The biaxial strain in the (001) plane required for a target mean nearest-neighbour distance in BaSrZr2O6 (Amm2)

The aim was to find the biaxial strain in the (001) plane for which the mean nearest-neighbour distance of BaSrZr2O6 (Amm2) equals 2.1718 Å within 0.0010 Å. All runs used LDA in Quantum ESPRESSO. Calculations are available only at the following settings: -1.5, -1, -0.5 and 0 %.

An initial calculation at 0 % yields 2.1843 Å. It is known that stretching a crystal usually moves its atoms apart. As the value so far was too high, the search moved to −0.5 %, where the result was 2.1786 Å. From a linear estimate based on the last two runs, the target should be reached near −1.10 %. The run at −1 %, the nearest available setting, gives 2.1720 Å. This lies within the tolerance of the target value, and the search therefore stops here.